# Which of the crystals of space group R3m has the elastic constant C13 I am after

Goal: among 9 crystals of space group R3m, one with an elastic constant C13 of 166.4 GPa, within 3.0 GPa. I run PET-MAD-S 1.6 in UPET on the candidates one after the other. The volume per atom for every candidate is known from previous runs. Here they are:

| candidate | volume per atom (Å³) |
|---|---|
| Al5SbAsP3 | 22.619 |
| Ti4VC2N3 | 9.597 |
| NaAgBrCl | 23.569 |
| In5SbAsP3 | 27.919 |
| ZnSiN2 | 10.438 |
| AlGa4Sb3As2 | 26.577 |
| Ga5SbAsP3 | 22.328 |
| Zr4Te3SeS4 | 27.865 |
| Zn5Te4Se | 27.350 |

Previous results for crystals of space group R3m link a larger volume per atom with a lower elastic constant C13 in most cases, and I choose the next candidate with that in mind. For In5SbAsP3, the first candidate, the result is 34.8 GPa. The result is below the target, so I picked Ti4VC2N3, with a smaller volume per atom of 9.597 Å³. Result: 166.6 GPa. That matches 166.4 GPa within tolerance, so I have my crystal.